## Setting the biaxial strain in the (001) plane to reach a chosen volume per atom in YSc2InN4 (Pmm2)

At which biaxial strain in the (001) plane does the volume per atom of YSc2InN4 (Pmm2) come to 12.31 Å³? We accept results within 0.04 Å³. The calculations use PBEsol in VASP. Only the following settings are possible for the runs: -2, -1, 0, +1 and +2 %.

At -2 %, the first run gives 12.00 Å³.

The value so far is too low. We know that stretching a crystal usually gives it more volume. So the next run used 0 %. It gave 12.34 Å³. That is close enough to the target of 12.31 Å³. The search stops here.